Using PBEsol in VASP 6.6.1, we calculate the surface energy of 9 films that contain tungsten one by one until a value of 2.67 J/m², within 0.07 J/m², is found. For each candidate, the mean nearest-neighbour distance is already known from earlier calculations, and we list it below.

| candidate | crystal structure | film | mean nearest-neighbour distance (Å) |
|---|---|---|---|
| WMo3Si8(010) | Immm | 11.7 Å | 2.542 |
| TaW2Mo3(010) | Cmm2 | 9.0 Å | 2.681 |
| TiWN(11-20) | P3m1 | 6.0 Å | 2.006 |
| TaVWSi6(110) | I4mm | 9.0 Å | 2.537 |
| NbW4(110) | I4/mmm | 4.5 Å | 2.581 |
| MgWO4(001) | P2/c | 7.4 Å | 1.850 |
| ZrWC(11-20) | P3m1 | 7.8 Å | 2.105 |
| RhWS2O2(010) | Cmmm | 16.0 Å | 2.111 |
| TaNbW2O8(010) | Cmm2 | 10.5 Å | 1.957 |

The search is guided by a trend seen in earlier results for films that contain tungsten, namely that those with a larger mean nearest-neighbour distance mostly also have a higher surface energy. The search opens with NbW4(110), which gives 3.30 J/m². We are above the target, so a crystal with a smaller mean nearest-neighbour distance comes next. For TaVWSi6(110), with 2.537 Å, the value is 2.42 J/m². This is too low, so the next candidate should have a larger mean nearest-neighbour distance. We take WMo3Si8(010), with a mean nearest-neighbour distance of 2.542 Å, and obtain 2.67 J/m². This is close enough to the target of 2.67 J/m², so this is the crystal we set out to find.